Minimum direct gap across crystals that contain zinc: search for a target value

Goal: a minimum direct gap of 2.1 eV (tolerance 0.1 eV) among 12 crystals that contain zinc. Method: PBE in GPAW, one candidate per run. For each candidate, the mean nearest-neighbour distance from earlier calculations is as follows.

```
candidate           mean nearest-neighbour distance (Å)
MgZn2CdS4 (Pm)                                    2.395
MgZn2SeS2 (I-4m2)                                 2.409
HfZnO3 (R3c)                                      2.019
HfZnP2 (R3m)                                      2.442
CaZnPt2F12 (P-1)                                  1.984
CaZn2As2 (P-3m1)                                  2.637
NaZnP2HO7 (P-1)                                   1.567
ZnSn2SeS2 (P3m1)                                  2.557
Zn2Pb2TeSe3 (Fmm2)                                2.643
Zn5HgS6 (P3m1)                                    2.370
MgZn5Pb2Te8 (P3m1)                                2.746
Li2Zn2AsP (R3m)                                   2.513
```

Earlier results for crystals that contain zinc show that those with a larger mean nearest-neighbour distance mostly have a smaller minimum direct gap. I use this to guide the choice. I started with CaZn2As2 and obtained 0.4 eV. The result is below the target. Next came HfZnO3, with a smaller mean nearest-neighbour distance of 2.019 Å, which gave 3.4 eV. The two latest results, joined by a straight line, point to a mean nearest-neighbour distance of roughly 2.287 Å. I chose Zn5HgS6, whose mean nearest-neighbour distance of 2.370 Å is closest, and got 0.9 eV. I stopped after three runs without finding the crystal. Given the search rule and my results, its mean nearest-neighbour distance should lie between 2.019 Å and 2.370 Å, and every untried candidate falls outside that range. The best I reached was 0.9 eV for Zn5HgS6.